Finding the thickness of a film with (001) faces that gives FeCo2 (I4/mmm) a chosen mean nearest-neighbour distance

The question now is at which thickness of a film with (001) faces the mean nearest-neighbour distance of FeCo2 (I4/mmm) reaches 2.495 Å, to within 0.001 Å. I answer it with EAM calculations in LAMMPS. Keep in mind that the only settings I am able to compute are 5.3, 10.6, 15.9 and 21.3 Å.

The first run, at 10.6 Å, gives 2.484 Å. So far the result is too low, but one point alone does not show the direction. At 21.3 Å I obtain 2.495 Å. The result lies within the tolerance of the target, so I am done after two runs.